This section describes a search among 14 films with (100) faces for one whose ionisation energy equals 7.8 eV, within 0.2 eV. Each candidate is calculated individually with PBE in VASP 6.6.1.

For all candidates, the mean nearest-neighbour distance has already been calculated. The values are collected below.

```
candidate        crystal structure                     film  mean nearest-neighbour distance (Å)
Sc2GeTe4(100)                I-4m2                    8.9 Å                               2.8167
RbCuTe(100)                 P4/nmm                    4.7 Å                               2.7895
Ga4SbAsP2(100)                   –   8 Å, Sb at the surface                               2.3976
AlBiO3(100)                   C2/m                   11.8 Å                               1.9663
Ga2In3As4P(100)               Imm2                    8.4 Å                               2.5370
SnSiO4(100)                P-42_1m                    6.8 Å                               1.7561
AlGa2InO6(100)                   –  12 Å, In at the surface                               1.8849
ZnSnO3(100)                   C2/m                   12.6 Å                               1.9849
GaAlP2(100)                  P-4m2                   17.5 Å                               2.3671
Sr2ZrSnO6(100)                I4/m                   11.6 Å                               2.1446
Ga3BiAs2(100)                I-4m2                    4.2 Å                               2.4878
HfSnO4(100)                   Cmmm                   10.3 Å                               2.0368
YZnAsO(100)                 P4/nmm                    5.9 Å                               2.3127
HfTiO4(100)                   Pmma                    7.8 Å                               1.9288
```

Among films with (100) faces, a larger mean nearest-neighbour distance has mostly been found together with a lower ionisation energy in earlier results, and the search is directed accordingly.

The search begins with Ga4SbAsP2(100). Its ionisation energy is calculated to be 5.1 eV. The value lies below the target. The search therefore moves to AlGa2InO6(100), whose mean nearest-neighbour distance of 1.8849 Å is smaller, and obtains 6.6 eV. This is too low, so a crystal with a smaller mean nearest-neighbour distance is chosen next: SnSiO4(100), with a mean nearest-neighbour distance of 1.7561 Å. It gives 7.7 eV. This crystal meets the criterion, and no further candidates need to be examined.